# Finding the strain along [100] under uniaxial stress at which SiGeO4 (Cmmm) reaches a target minimum direct gap

We determine at what strain along [100] under uniaxial stress the minimum direct gap of SiGeO4 (Cmmm) comes to 3.04 eV within a tolerance of 0.01 eV. The calculations are carried out with PBEsol in VASP 6.6.1. The setup permits computations at -2, -1, 0, +1 and +2 %, and no further settings are included in the series.

The first run, at +1 %, gives 2.99 eV.

The result lies below the target. One run alone does not reveal the direction in which to move, so we try 0 % next and obtain 3.04 eV. This lies within the tolerance around the target of 3.04 eV, so the search ends here after two runs.